Among 9 point defects in crystals that contain selenium, I look for one with a change in volume per atom of −1.9 %, within 0.2 %, calculating one candidate at a time with PBE in VASP. From earlier calculations, the candidates have the following values of distance to the site's neighbours.

```
candidate,crystal structure,defect,mean distance to neighbours (Å)
MgCd2Se2S,Imm2,"Br-doped, −1.2% biaxial strain in the (001) plane, cell of 30 atoms",2.8766
Li3LaSeC,P3m1,"P-doped, cell of 24 atoms",2.5556
Cd3HgSe2S2,Pm,"Ga-doped, cell of 32 atoms",2.4028
Bi2SeO2,I4/mmm,"Hf-doped, cell of 25 atoms",2.0785
Cd2HgSeS2,P3m1,"Cl-doped, cell of 24 atoms",2.8382
InCuSe2,R3m,12.5% I,3.0679
Cd5Te2Se2S,R3m,16.7% Sb,2.7753
BaHgGeSe4,Ama2,"B-doped, cell of 28 atoms",2.0765
Pb5Te4Se,Fmmm,"Ag-doped, cell of 30 atoms",3.1499
```

I let earlier results for point defects in crystals that contain selenium guide the choice. In those, the change in volume per atom is mostly larger where the distance to the site's neighbours is larger.

First comes P-doped Li3LaSeC. Its change in volume per atom is −1.1 %.

Since the result lies above the target, I pick Ga-doped Cd3HgSe2S2, whose distance to the site's neighbours is smaller at 2.4028 Å. It gives −0.5 %.

Against the rule of thumb, Ga-doped Cd3HgSe2S2 takes me further from the target. Clearly more than the distance to the site's neighbours matters. Since the result lies above the target, I pick Hf-doped Bi2SeO2, whose distance to the site's neighbours is smaller at 2.0785 Å. It gives −1.3 %.

The value is too high. Next is B-doped BaHgGeSe4, with a smaller distance to the site's neighbours of 2.0765 Å, and it gives −2.0 %.

With −2.0 %, B-doped BaHgGeSe4 meets the target. That takes four runs.